Which of 12 crystals that contain zirconium has a band gap of 0.969 eV within 0.200 eV? Candidates calculated in turn with G0W0@LDA using ABINIT. Geometry from a prior relaxation with PBEsol.

Known mean atomic mass for all candidates:

```
candidate     structure  mean atomic mass (u)
ZrHfSe4           P-4m2                  97.6
ZrHfO4             Cmmm                  55.6
ZrSnO4             Cmmm                  45.7
ZrNiSn     half-Heusler                  89.5
ZrO2           fluorite                  41.1
ZrHfO4           P4/mmm                  55.6
ZrGeO4             Cmmm                  38.0
ZrO2           P4_2/nmc                  41.1
SrZrO3             P4mm                  45.4
BaZrSeO2         P4/mmm                  67.9
SrZrO3              R3m                  45.4
CaZrO3             P4mm                  35.9
```

Earlier results for crystals that contain zirconium show that a higher mean atomic mass mostly goes with a smaller band gap. This guides the choice of candidates here. First candidate: CaZrO3. Band gap: 5.268 eV. Above target, so higher mean atomic mass next: ZrHfSe4, mean atomic mass 97.6 u, gives 0.498 eV. Linear estimate: mean atomic mass about 91.5 u. Closest remaining candidate ZrNiSn (89.5 u): 0.888 eV. Accepted as the crystal looked for. Total: three runs.